Picking a crystal from crystals that contain oxygen by its shear modulus

Among 16 crystals that contain oxygen, we look for one with a shear modulus of 31.15 GPa, to within 3.00 GPa. Calculations use SevenNet-0 in SevenNet, one candidate per run. From earlier calculations, the formation energy of each candidate is already known:

```
candidate,formation energy (eV/atom)
TaInSi2O8 (I-4m2),-2.491
TiSnPb2O6 (Pmm2),-1.883
BaSrRu2O6 (P4/mmm),-1.763
ThSn2O6 (P-31m),-2.379
Hf2GeSnO8 (Pmmn),-2.568
AlGaCu2O4 (Pnnm),-1.729
MgAlInO4 (R3m),-2.434
CaZn5O6 (R3),-1.693
La2TiBiO6 (R3),-2.782
SiGeSnO6 (Cc),-2.005
SnO2 (P3_221),-1.368
YSc2AlO6 (P-6m2),-3.247
Bi2O3 (P-3m1),-1.203
ZrHf3O8 (Immm),-3.510
YAgSeO (R3m),-1.632
SiGeSn2O8 (Immm),-1.836
```

Earlier results for crystals that contain oxygen show that those with a higher formation energy mostly have a lower shear modulus. We use this to guide the choice.

For SiGeSnO6, the first crystal calculated, the shear modulus is 47.43 GPa.

That result is too high, so a crystal with a higher formation energy comes next: YAgSeO, whose formation energy is −1.632 eV/atom. It gives 20.01 GPa.

From the last two results, a linear estimate places the target at a formation energy of about −1.784 eV/atom. Among the candidates left, BaSrRu2O6 with −1.763 eV/atom is nearest. It gives 51.85 GPa.

The value is above the target. A higher formation energy is therefore sought, and CaZn5O6 (−1.693 eV/atom) is calculated next, giving 32.72 GPa.

That matches the target within the tolerance. This crystal is the one we were looking for.